### A wanted formation energy and where to find it among crystals that contain tin

In this example we search 11 crystals that contain tin for a formation energy of -0.608 eV/atom, allowing 0.090 eV/atom, and we calculate the formation energy of one candidate at a time with r2SCAN in the unnamed plane-wave code.

From earlier calculations we already know the volume per atom of each candidate, as listed in the following table.

| candidate | structure | volume per atom (Å³) |
|---|---|---|
| PtSn | NiAs type | 20.31 |
| NiSn2 | P-3m1 | 20.27 |
| TiZn2SnO6 | R3 | 10.88 |
| Ag5AuSn2 | Pmm2 | 18.84 |
| Si2GeSn | P-6m2 | 24.13 |
| SiGeSn2O8 | P2/m | 10.26 |
| InAuSnO4 | Pmc2_1 | 13.23 |
| SrSc2SnO6 | R32 | 12.90 |
| GeSnPb3 | Cm | 36.63 |
| LiPd2Sn | Heusler | 15.59 |
| In2Ni3Sn | P-6m2 | 17.00 |

Within crystals that contain tin, earlier results show that a higher formation energy is mostly found together with a larger volume per atom, and we let this guide the choice. The search opens with In2Ni3Sn, whose calculated formation energy is -0.241 eV/atom. This is too high, so a crystal with a smaller volume per atom is chosen next: LiPd2Sn, with a volume per atom of 15.59 Å³. It gives -0.647 eV/atom. The result lies close enough to the target of -0.608 eV/atom, and this crystal is therefore the one sought.